At which biaxial strain in the (0001) plane does the Fermi velocity of CoNiO2 (R-3m) reach 1.422 ×10⁵ m/s, within 0.020 ×10⁵ m/s? Calculations with PBE in FLEUR MaX-R8.1 can answer this. Runs were possible at a fixed set of settings only. These were -3.6, -2.4, -1.2 and 0 %.

We start at 0 %. The result is 1.269 ×10⁵ m/s. The search began at an extreme setting. The result came out too low. Only settings on one side can raise it, so -1.2 % is next. The new value is 1.418 ×10⁵ m/s. That meets the target of 1.422 ×10⁵ m/s, so the search is over.